At which thickness of a film with (10-10) faces does the ionisation energy of AlSb (wurtzite) reach 5.039 eV, within 0.010 eV? Calculations with SCAN in VASP answer this. The structures used here come from an earlier relaxation with PBEsol. Runs can only be done at 3.8, 7.5, 11.3 and 15.1 Å. Nothing in between is available.

Starting at 3.8 Å, the calculation returns 5.411 eV. With the first run at an extreme setting giving too high a value, there was only one way to go, and 7.5 Å was run next, giving 5.091 eV. The last step went the right way but not far enough, so the next run is at 15.1 Å. It gives 5.006 eV. The target lies between the results at 7.5 Å and 15.1 Å, so the next run is at 11.3 Å, between them. It gives 5.037 eV. This meets the tolerance, which ends the search after four runs.